Here I looked for the pressure that gives AlAs (zinc blende) a mean nearest-neighbour distance of 2.440 Å, allowing a deviation of 0.003 Å. All runs used SCAN in VASP 6.6.1. Keep in mind that we can only run the calculations at 0, 1.5, 3, 4.5 and 6 GPa, so the answer has to be one of those settings.

Starting at 3 GPa, the value is 2.426 Å. The current result is too low, and pressure usually brings the atoms closer together. Putting those two together, the next setting to try was 1.5 GPa. It gave 2.440 Å. This is close enough to the target of 2.440 Å, and the search ends after two runs.